The question was at which biaxial strain in the (001) plane the in-plane stress of Si2Ge3Sn (Cc) reaches 1.484 GPa, to within 0.300 GPa. I've tried to answer it with r2SCAN calculations in GPAW. I should mention that I'm limited to -1.5, -0.75, +0.75 and +1.5 %, and runs at any other setting aren't possible.

A first calculation at −0.75 % came out at −1.387 GPa.

So far the value had come out too low. As more stretching needs more tensile stress, the sensible next step was +0.75 %, and that run gave 1.304 GPa. That falls within the tolerance, so no further runs were needed.